Among 11 crystals of space group P2/m that contain molybdenum, we seek a Fermi velocity of 2.8 ×10⁵ m/s, within 0.2 ×10⁵ m/s. Each trial is one PBE calculation in CP2K 2026.2. From earlier calculations, the candidates have the following values of mean nearest-neighbour distance.

```
candidate  mean nearest-neighbour distance (Å)
LuVMo2                                    2.65
TaW2Mo                                    2.76
W3Mo                                      2.74
Ti2RuMo                                   2.61
Ti2MnMo                                   2.57
ScVMo2                                    2.68
ZrVMo2                                    2.69
ScTaMo2                                   2.77
TiNbMo2                                   2.74
WMo3                                      2.73
Ti2CoMo                                   2.58
```

Earlier results for crystals of space group P2/m that contain molybdenum show that a larger mean nearest-neighbour distance mostly goes with a higher Fermi velocity. This guides the choice.

1. First, TiNbMo2. Its Fermi velocity comes out as 3.8 ×10⁵ m/s.
2. To bring the value down, we choose a smaller mean nearest-neighbour distance. ZrVMo2 has 2.69 Å and gives 3.9 ×10⁵ m/s.
3. With ZrVMo2, the result departs from the target despite the rule of thumb. Mean nearest-neighbour distance is therefore not everything, and we proceed. To bring the value down, we choose a smaller mean nearest-neighbour distance. LuVMo2 has 2.65 Å and gives 3.3 ×10⁵ m/s.
4. Linear estimate from the last two results: a mean nearest-neighbour distance of about 2.62 Å. The closest remaining candidate is Ti2RuMo, at 2.61 Å. It gives 3.6 ×10⁵ m/s.
5. The value for Ti2RuMo is further off than before, against the rule of thumb. Mean nearest-neighbour distance is not all that matters, and the search continues. To bring the value down, we choose a smaller mean nearest-neighbour distance. Ti2CoMo has 2.58 Å and gives 2.9 ×10⁵ m/s.

This crystal meets the tolerance and ends the search.